At which biaxial strain in its plane does the effective hole mass of InBiSb4Te3Se6 (single layer) come to 0.67 mₑ, within 0.02 mₑ? Calculations with PBE, run in GPAW, are used to find out. All structures used here had previously been relaxed with PBEsol. Results can only be obtained for 0, +1.2, +2.4 and +4.8 %.

The search begins at 0 %, which gives 0.55 mₑ. With the first result too low at an end of the range, only one side of the settings was left to try. Setting +1.2 % came next and yielded 0.60 mₑ.

A linear estimate from the last two runs puts the target at roughly +2.9 %. The closest setting available is +2.4 %, and it gives 0.67 mₑ. As this is within the tolerance around the target, the search ends.